### Searching crystals of space group P6_3mc for a chosen band gap

Out of 13 crystals of space group P6_3mc, one with a band gap of 3.0 eV is sought, within 0.2 eV. Each candidate is calculated in turn with LDA in VASP. Relaxation of the structures was done earlier, using r2SCAN. The table below gives the mean atomic mass of each candidate, known in advance.

```
candidate  mean atomic mass (u)
SnSiO4                    35.13
HfSiO4                    45.10
CaInAsO                   61.45
ZnPbSeS                   95.90
CrN                       33.00
CaAlAsO                   39.50
TiSiO4                    23.32
ZnS                       48.72
Zn4S3O                    46.71
Ca2SiO4                   24.61
SiGeO4                    27.45
CaGaAsO                   50.18
Ga3InN4                   47.50
```

Earlier results for crystals of space group P6_3mc show that those with a higher mean atomic mass mostly have a smaller band gap. This guides the choice of the next candidate.

For a start, CaAlAsO is taken. Its band gap is 2.0 eV.

The result is below the target. A crystal with a lower mean atomic mass is next, SiGeO4 at 27.45 u, and it gives 4.3 eV.

The last two results, on a straight line, point to a mean atomic mass of about 34.26 u. Among those left, SnSiO4 is closest with 35.13 u. Its result is 3.0 eV.

The result meets the target value 3.0 eV. This crystal is the one sought, found after three runs.